There are 9 crystals that contain tellurium to choose from. We look for one with a degree of spin polarisation near the Fermi level of 12.2 %, within 1.0 %. The degree of spin polarisation near the Fermi level is calculated with r2SCAN in the unnamed plane-wave code, one candidate at a time. The structures used here come from an earlier relaxation with PBE+D3(BJ).

The table below lists the candidates with their known mean atomic mass.

```
candidate  structure  mean atomic mass (u)
VSnTe4          P3m1                   113
VWTeS3          P3m1                    76
VMoTeS3         P3m1                    62
LaTbTe6         Amm2                   133
ScVTe2Se2      P-6m2                    85
LaVTe2Se2      P-6m2                   100
V2TeSe2S        P3m1                    70
Re2TeSe2S       P3m1                   115
Re2TeSe3        P3m1                   123
```

Earlier results for crystals that contain tellurium show a trend. Those with a higher mean atomic mass mostly have a lower degree of spin polarisation near the Fermi level. We use this to choose the next candidate.

The first candidate is V2TeSe2S. Its degree of spin polarisation near the Fermi level comes out as 52.5 %. This is too high. So we pick a crystal with a higher mean atomic mass: Re2TeSe2S, with 115 u. It gives 41.3 %. We are above the target. Next is LaTbTe6, with a higher mean atomic mass of 133 u. Its result is 12.1 %. This is the crystal we were looking for. The search stops here.